The task was to find the strain along [001] under uniaxial stress at which the volume per atom of Ba2SrTi3O9 (Cmmm) reached 12.66 Å³, within 0.01 Å³. This was determined with PBE calculations in VASP 6.6.1. The available runs covered -2.25, -1.5, -0.75 and 0 %, and nothing in between or beyond.

The first run, at 0 %, gave 12.75 Å³.

The last result was too high. The next setting, −1.5 %, was chosen on the side indicated by the fact that stretching a crystal usually gives it more volume. It gave 12.66 Å³. The tolerance was met, and the search ended here.